Target: a strain normal to the plane of 2.51 % for PtSnSe4 (C2/m), within 0.50 %. Setting varied: biaxial strain in the (100) plane. Method: PBE+D3(BJ) in the unnamed plane-wave code. Keep in mind that the calculations are available at -2.4, -1.2, +1.2 and +2.4 % and at no other settings.

A first calculation at +1.2 % returns −2.44 %.

The current value is too low, and a crystal that is stretched in a plane usually gets thinner across it. This points to −1.2 % as the next setting. The run gives 2.47 %. This is acceptably close to the target of 2.51 %, so the search is complete.